Using GLLB-SC in GPAW, we look for the biaxial strain in the (0001) plane that gives ScAl3O6 (P-3m1) a minimum direct gap of 7.197 eV, within 0.007 eV. Before these calculations were made, the structures were relaxed with PBEsol, a different method. Only a discrete set of settings can be examined here, namely -3, -2, -1 and 0 %.

We begin at 0 % and obtain 7.178 eV.

The first run used a setting at one end of the available range, and its value came out too low. Only the settings on one side of it therefore remain, and the next is −1 %, which gives 7.195 eV.

This is close enough to the target, and no further run is needed.